The aim was to find the pressure at which the lattice parameter c of LaYGa4Pt4 (P4mm) reached 10.448 Å, within 0.010 Å. Each run was an r2SCAN calculation in the unnamed code. No runs were possible at settings other than 0, 4, 8, 12 and 16 GPa.

At 0 GPa, the first result was 10.642 Å. The value so far was too high. Since pressure usually shortens the lattice parameters, the next run used 4 GPa, which gave 10.615 Å.

Still short of the target, the search went further in the same direction, to 8 GPa. The value there was 10.557 Å. The straight line through the two latest points met the target at about 15.5 GPa. At 16 GPa, the nearest available setting, the result was 10.445 Å. Since this lay within the tolerance, the search was complete.